### Target volume per atom for Pt4Si3Ge (Pm): search over biaxial strain in the (010) plane

For Pt4Si3Ge (Pm), the biaxial strain in the (010) plane is varied until the volume per atom comes to 15.634 Å³ within 0.009 Å³. Runs use UPET with PET-OMat-S. Each run must use one of the following settings: -0.5, 0, +0.5 and +1 %.

At +0.5 %, the first calculation gives 15.758 Å³.

The value is too high, and stretching a crystal usually gives it more volume. The next setting is therefore 0 %, with a result of 15.692 Å³.

Drawing a straight line through the last two runs puts the target at about −0.44 %. The run at −0.5 %, nearest to it, gives 15.637 Å³.

This meets the target 15.634 Å³ within the tolerance. The search ends here, after three runs.